**Steering the mean nearest-neighbour distance of AlGa5P6 (P3m1) with the biaxial strain in the (0001) plane**

The mean nearest-neighbour distance of AlGa5P6 (P3m1) should come to 2.3662 Å, within 0.0010 Å. The question is which biaxial strain in the (0001) plane achieves this, and PBE calculations in the unnamed plane-wave code settle it. Runs were possible at a fixed set of values, namely -1, -0.5, 0, +0.5 and +1 %.

A first run at 0 % returns 2.3817 Å.

A known effect guides the next step: stretching a crystal usually moves its atoms apart. The value so far is too high. So the search moves to −0.5 %. That run gives 2.3737 Å.

Following a straight line through the last two points leads to about −0.97 %. The nearest setting on offer is −1 %, and it yields 2.3659 Å.

That is within the tolerance, so the search ends here.